Out of 8 point defects in crystals that contain sulfur, which one has a maximum gap near the Fermi level of 0.533 eV (within 0.020 eV)? To find out, we calculated the maximum gap near the Fermi level for the candidates one after the other, using LDA in GPAW. The table below lists the distance to the site's neighbours of each candidate, taken from earlier calculations.

| candidate | crystal structure | defect | mean distance to neighbours (Å) |
|---|---|---|---|
| SiSeS | – | Bi-doped, sheet, cell of 36 atoms | 2.8464 |
| ZrHfSeS3 | – | 5.56% P, sheet | 2.5093 |
| Ga4Se3S | P3m1 | 6.25% Si | 2.3710 |
| ZnCd3S4 | P-43m | 25% In | 2.5016 |
| ZrSO | P2_13 | N-doped, cell of 24 atoms | 2.0333 |
| MgHgS2 | R3m | Li-doped, cell of 28 atoms | 2.3849 |
| Mg3HgSe2S2 | P3m1 | 25% As | 2.5934 |
| In2S3 | R-3c | 25% Cd | 2.6178 |

Previous results for point defects in crystals that contain sulfur suggest that the distance to the site's neighbours and the maximum gap near the Fermi level tend to move in opposite directions: a larger distance to the site's neighbours mostly means a smaller maximum gap near the Fermi level. We let this guide our choice.

We started with Li-doped MgHgS2, which gives 0.879 eV.

Since this is too high, the next candidate should have a larger distance to the site's neighbours. We chose ZrHfSeS3 with 5.56% P (2.5093 Å) and got 0.547 eV.

That is close enough, so this is the one.